Question: which of 8 crystals with the chalcopyrite structure has a band gap of 0.65 eV, within 0.05 eV? Band gap was calculated one candidate at a time with PBE in the unnamed plane-wave code.

The table lists the shortest interatomic distance for each candidate, from previous calculations.

```
candidate	shortest distance (Å)
ZnSiP2	2.27
CdGeAs2	2.48
CuInS2	2.33
ZnGeP2	2.36
GaCuSe2	2.43
AgInTe2	2.81
ZnSnP2	2.40
CdSiP2	2.27
```

Previous results for crystals with the chalcopyrite structure say that a larger shortest interatomic distance mostly means a smaller band gap, at least within this group. The search relies on that.

First candidate: ZnSiP2, with a band gap of 1.36 eV. Since the value is too high, a larger shortest interatomic distance is needed. CdGeAs2, with 2.48 Å, gives 0.12 eV. Linear estimate from the last two points: shortest interatomic distance about 2.39 Å. Nearest candidate left: ZnSnP2 at 2.40 Å. Result: 0.68 eV. That is close enough to 0.65 eV to be within the tolerance, so this crystal is the one sought.